The goal is a volume per atom of 21.424 Å³ for Si5Sn (C2/m), within 0.090 Å³. We change the biaxial strain in the (100) plane and calculate the volume per atom with LDA, using VASP. You can run the calculation at -3, -1.5, 0, +1.5 and +3 %, but at no other setting.

We start at 0 %. The result is 21.809 Å³. The current value is too high. Because stretching a crystal usually gives it more volume, the next setting is −3 %. This run gives 20.992 Å³. From the last two runs, a straight line points to about −1.4 %. We use −1.5 %, the nearest available setting. The result is 21.368 Å³. This lies within the tolerance. The search took three runs.